# Determination of the pressure at which MoSi2 (I4/mmm) attains a target product of resistivity and mean free path

It was to be determined at which pressure the product of resistivity and mean free path of MoSi2 (I4/mmm) comes to 57.11 ×10⁻¹⁶ Ω m² within 0.30 ×10⁻¹⁶ Ω m². Calculations were performed with the unnamed code at the r2SCAN level. The accessible settings are restricted to 0, 3, 6 and 12 GPa, and no runs are possible at any other value.

The first run, at 12 GPa, gave 54.41 ×10⁻¹⁶ Ω m². A value below the target was obtained in the first run, which used a setting at one end of the range. The search is therefore continued on the one remaining side, with 6 GPa. The result is 57.28 ×10⁻¹⁶ Ω m². The tolerance is met, and the search is concluded with two runs in total.